**The biaxial strain in the (0001) plane that gives Zr2Hf2SnS10 (P-3m1) a chosen minimum direct gap**

At what biaxial strain in the (0001) plane does the minimum direct gap of Zr2Hf2SnS10 (P-3m1) come to 1.447 eV, within a tolerance of 0.009 eV? Calculations with PBE+D3(BJ) in GPAW 26.7.0 are used to find out. Calculations for this entry are available only at -0.75, 0, +0.75 and +1.5 %.

The opening run is made at +1.5 % and comes out at 1.334 eV. The opening run sat at the end of the available range and fell short of the target. Only one direction is left to try, so 0 % follows, with a result of 1.450 eV. The value is close enough to the target of 1.447 eV, which ends the search after two runs.